A mean nearest-neighbour distance of 2.7403 Å, within 0.0010 Å, was sought for Al2GaIn3Sb6 (P3m1) by varying the biaxial strain in the (11-20) plane. All runs were performed with PET-OMat-S in UPET 0.3.1. Results can be obtained at -1.5, -1, -0.5 and 0 %, and at no other settings.

The first run, at 0 %, gave 2.7492 Å.
The result up to this point was too high. This, together with the fact that stretching a crystal usually moves its atoms apart, led to -1 % being calculated next, and 2.7322 Å was obtained.
A linear estimate from the last two runs places the target near -0.52 %. The run was made at -0.5 %, the closest setting available, and gave 2.7404 Å.
As this falls within the tolerance, no further settings were examined.